Target: a work function of 4.35 eV, within 0.04 eV. The candidates are 9 films that contain zinc. We run PBEsol calculations in the unnamed code, one crystal after another.

Earlier calculations cover the mean nearest-neighbour distance of each candidate. The values are collected in this table.

```
candidate,crystal structure,film,mean nearest-neighbour distance (Å)
ZnCu(11-20),R-3m,5.3 Å,2.46
SrZn2Ag(110),P4/mmm,7.3 Å,2.79
Zn2AgRu(100),–,"7 Å, Ag at the surface",2.58
Lu4Zn2CuIr(10-10),R-3m,6.9 Å,2.79
ScZnPd(100),Cmcm,8.5 Å,2.63
Hf2ZnIn4(100),–,"10 Å, Zn at the surface",2.88
Li3Zn2Ag5(110),–,"11 Å, Zn at the surface",2.67
ZnSn2Bi3(001),–,"10 Å, Zn at the surface",3.00
Th4ZnAg(101),–,"9 Å, Zn at the surface",3.01
```

Earlier results for films that contain zinc show a trend. Those with a larger mean nearest-neighbour distance mostly have a smaller work function. We use this to guide the choice. The search begins with Zn2AgRu(100), which gives 4.59 eV. Since the value is too high, we look for a larger mean nearest-neighbour distance. Li3Zn2Ag5(110) has 2.67 Å. It gives 4.37 eV. The result is close enough to the target. So this crystal is the one we wanted.